The aim is to find, among 12 crystals of space group P3m1, a crystal whose longitudinal speed of sound is 4.0 km/s, to within 0.1 km/s. Candidates are calculated one after the other using PET-OMat-S in UPET. Each candidate's mean atomic mass is already available, as listed here.

\begin{tabular}{lr}
\hline
candidate & mean atomic mass (u) \\
\hline
Cd6TeSe4S & 95.83 \\
Zn6Te3Se2S & 80.42 \\
Cd2HgS3 & 86.93 \\
Si2SnC3 & 35.15 \\
Mg3TeSeS & 51.92 \\
Ni3PtSiGe & 78.65 \\
Mg6TeSe4S & 51.78 \\
HfTiNbN3 & 60.21 \\
LaZnAuBi2 & 163.84 \\
In3P2N & 70.07 \\
Ta3VN2 & 103.63 \\
In3NiAg & 102.20 \\
\hline
\end{tabular}

Earlier results for crystals of space group P3m1 show that those with a higher mean atomic mass mostly have a lower longitudinal speed of sound, which helps guide the choice. The first crystal calculated is Ni3PtSiGe. Its longitudinal speed of sound is 4.9 km/s. That is too high, so the next candidate has a higher mean atomic mass: Cd6TeSe4S, with 95.83 u. It gives 3.5 km/s. Drawing a straight line through the two latest results, the target should lie near a mean atomic mass of 89.69 u. The closest remaining candidate is Cd2HgS3 (86.93 u), which yields 3.7 km/s. Too low. Moving to a lower mean atomic mass, the next choice is Zn6Te3Se2S (80.42 u), which yields 4.0 km/s. That is close enough to 4.0 km/s, which makes this the crystal the search was after.